Tuning GaIn3As3P (Pmm2) to a wanted lattice parameter c by varying the share of As replaced by Sb

To find the share of As replaced by Sb that brings the lattice parameter c of GaIn3As3P (Pmm2) to 6.22 Å (within 0.02 Å), I ran a series of PBEsol calculations with VASP. The settings available are 0, 33.3, 66.7 and 100 %. No other values can be run.

The run at 66.7 % is the starting point, and it yields 6.16 Å. Too low, but a single run doesn't show the trend. A second run at 0 % gives 5.94 Å. From the last two results, a straight line hits the target at roughly 85 %. The nearest setting, 100 %, gives 6.26 Å. So the search finishes without a setting that works. The target 6.22 Å lies between the values for the adjacent settings 66.7 % and 100 %, and neither is within tolerance. 100 % is the nearer of the two at 6.26 Å. Drawing a straight line between them gives an estimate of about 87 %.